We want the biaxial strain in its plane at which PtSnSe2S2 (single layer) has an effective hole mass of 0.44 mₑ, give or take 0.01 mₑ. To find it we run GLLB-SC calculations with GPAW 26.7.0. The starting point is a set of structures relaxed with PBE, a different method from the one behind these results. What we have to work with is a fixed set of settings, namely -1.2, 0, +1.2 and +2.4 %.

Our opening run at 0 % yields 0.46 mₑ.

We're too high, and we need a second point to see the trend, so we run at +1.2 %. The result is 0.50 mₑ.

That went the wrong way, so we switch to the other side, at -1.2 %, and get 0.44 mₑ.

That is within the tolerance of the target, so the search stops here.